Among 11 crystals that contain selenium, a crystal with a maximum zone-centre phonon frequency without LO shift of 189.37 cm⁻¹, within 5.00 cm⁻¹, is sought. Calculations with PET-OMAD-S in UPET 0.3.1 are carried out for one candidate after another. Below, the mean atomic mass, already known for every candidate, is listed.

| candidate | mean atomic mass (u) |
|---|---|
| ZnAl2Se4 (spinel) | 62 |
| ZnCuSe2 (R3m) | 72 |
| Ga4Te2SeS (Cm) | 81 |
| ZnCd4Se3S2 (Imm2) | 82 |
| GePb2Se3 (P-3m1) | 121 |
| Zn2CdTeSe2 (P3m1) | 88 |
| Ge6Sn2TeSe7 (Pm) | 85 |
| CdHg2Se3 (Cm) | 125 |
| MgPbTeSe (R3m) | 110 |
| Zn2CdHg3Se3S3 (P31m) | 98 |
| Mg2TiGeSe6 (R3) | 64 |

Earlier results for crystals that contain selenium show that those with a higher mean atomic mass mostly have a lower maximum zone-centre phonon frequency without LO shift. This was used to guide the choice of candidates.

1. Zn2CdTeSe2 is calculated first. A maximum zone-centre phonon frequency without LO shift of 222.72 cm⁻¹ is obtained.
2. The last value lies above the target. Moving to a higher mean atomic mass, Zn2CdHg3Se3S3 (98 u) is calculated, and 293.70 cm⁻¹ is obtained.
3. The result for Zn2CdHg3Se3S3 does not follow the rule of thumb and lies further from the target. Other factors besides the mean atomic mass evidently play a part. The search continues. With the result too high, CdHg2Se3 is taken next, as its mean atomic mass of 125 u is higher. It gives 187.38 cm⁻¹.

The target 189.37 cm⁻¹ is thereby met, so this crystal was taken as the one looked for.